The task is to find the share of Sn replaced by Ge that brings the lattice parameter a of MgAu2Sn2Pb (R3m) to 4.5995 Å, within 0.0030 Å. Each run is a PBEsol calculation in the unnamed code. Only the settings 0, 7.14, 12.5 and 25 % are open to us.

First run: at 25 %, the result is 4.5400 Å. The search starts at the edge of the range of settings. That first value is already too low. So every remaining candidate lies on one side. Next comes 12.5 %. The result is 4.5662 Å. The last step went the right way but not far enough. So the next run is at 0 %, further on. It gives 4.5995 Å. This meets the target within the tolerance. The search took three runs.